The question was at which share of Ge replaced by C the density of Si8Ge3Sn (Cm) reaches 3.451 g/cm³, to within 0.005 g/cm³. I've tried to answer it with PET-OMat-S calculations in UPET 0.3.1. The set-up only allows runs at 0, 33.3, 66.7 and 100 %, so I can't check any intermediate values.

Starting at 66.7 %, I obtained 3.442 g/cm³. Since the result is below the target and one run says nothing about the direction, I ran a second calculation at 33.3 %, which came to 3.465 g/cm³. So the search ends without a match. The target, 3.451 g/cm³, falls between the results for the neighbouring settings 33.3 % and 66.7 %, and neither is within the tolerance. The closest result is 3.442 g/cm³, for 66.7 %. On a straight line between the two, the target would be met at about 54 %.